# Tuning the elastic constant C12 of ZnO (wurtzite) by biaxial strain in the (0001) plane

For ZnO (wurtzite), the biaxial strain in the (0001) plane is sought at which the elastic constant C12 equals 118 GPa within a tolerance of 1 GPa. The elastic constant C12 is calculated with PBEsol using Quantum ESPRESSO 7.5. Calculations are available only at 0, +1.5, +3 and +4.5 %.

A first calculation at 0 % yields 127 GPa. A value that is too high at the very edge of the range leaves only one direction open. Accordingly, +3 % is tried next, with a result of 110 GPa. A straight line through the last two runs reaches the target at about +1.6 %. The nearest available setting lies at +1.5 %, where the result is 119 GPa. The value is thus close enough to the target of 118 GPa, and the search concludes.

The following table gives all runs in the order in which they were made.

```
strain (%)  C12 (GPa)
0                 127
3                 110
1.5               119
```